Objective: find the strain along [010] under uniaxial stress at which the minimum direct gap of Al6GaInN8 (Pm) reaches 2.50 eV within 0.01 eV. Each run is a PBEsol calculation in VASP. Runs are available only at the following settings: -2.4, -1.2, 0, +1.2 and +2.4 %.

Starting at 0 %, the result is 2.45 eV.

This is below the target. One run does not show in which direction to move, so a second run is made at +2.4 %. It gives 2.54 eV.

A straight line through the last two runs reaches the target at about +1.3 %. The nearest available setting is +1.2 %, which gives 2.50 eV.

This meets the target within the tolerance, which concludes the search.

All runs described above are listed below in order of execution.

```
strain (%)	minimum direct gap (eV)
0	2.45
2.4	2.54
1.2	2.50
```